A target band gap among crystals of three elements

The aim is a band gap of 0.80 eV, within 0.10 eV, among 13 crystals of three elements. Each candidate gets its own PBEsol+D3 calculation in SIESTA.

Known mean atomic mass for all candidates:

```
candidate     structure  mean atomic mass (u)
MgZnO2            P-6m2                 30.42
Al5InN6            P31m                 27.81
Cd2HgTe3             Pm                134.70
CdSiAs2           I-42d                 72.58
GaAgTe2           I-42d                108.20
AlCuSe2           I-42d                 62.12
LiHgAs     half-Heusler                 94.15
ZnSiN2           Pna2_1                 30.37
LiSbS2             R-3m                 48.21
Ga5Sb4As           Imm2                 91.06
Ga2InAs3         P6_3mc                 79.84
GaAlN2            P-4m2                 31.18
Cd2SeS            P-4m2                 83.96
```

Within crystals of three elements, earlier results mostly pair a higher mean atomic mass with a smaller band gap. The selection follows this.

Starting with LiHgAs, the result is 0.00 eV. The result lies below the target, so the search moves to a lower mean atomic mass. Ga2InAs3, at 79.84 u, gives 0.00 eV. With the value too low, LiSbS2 comes next for its lower mean atomic mass of 48.21 u, and it gives 0.84 eV. Close enough to 0.80 eV. This crystal is the one, found after three runs.